Among 14 crystals that contain indium, a crystal with an effective electron mass of 0.43 mₑ, within 0.01 mₑ, was sought. The effective electron mass was calculated for one candidate at a time with GLLB-SC in GPAW. The structures used in these calculations had previously been relaxed with r2SCAN. The table below lists the minimum direct gap of each candidate as known from earlier calculations.

| candidate | structure | minimum direct gap (eV) |
|---|---|---|
| In2Ge2O7 | Fd-3m | 3.3 |
| InTlS2 | R-3m | 2.0 |
| InBr | Cmcm | 2.2 |
| In2Sn2O7 | Fd-3m | 2.1 |
| YGaIn2N4 | Pm | 1.7 |
| In2O3 | Fdd2 | 2.2 |
| AlIn3AsP3 | P3m1 | 1.3 |
| AlGa2In3P6 | Pm | 2.1 |
| Cs2KInI6 | Fm-3m | 2.7 |
| InAlSb2 | P3m1 | 0.9 |
| AlGaIn2N4 | Pm | 1.6 |
| AlIn3N4 | C2/m | 1.9 |
| ScInSiGeO7 | P1 | 6.2 |
| In2Se3 | Pnma | 1.9 |

For crystals that contain indium, earlier results indicate that the effective electron mass tends to be larger when the minimum direct gap is larger. This was used to select the next candidate. First, YGaIn2N4 was calculated. The result is 0.16 mₑ. Too low. Moving to a larger minimum direct gap, the next candidate is In2Ge2O7 (3.3 eV), which yields 0.25 mₑ. The result is too low. The next candidate, ScInSiGeO7, has a larger minimum direct gap (6.2 eV) and gives 0.48 mₑ. The search ended without a match. From the results obtained and the selection rule, the target crystal is expected to have a minimum direct gap between 3.3 eV and 6.2 eV, but none of the untried candidates falls in this interval. The closest value was obtained for ScInSiGeO7, at 0.48 mₑ.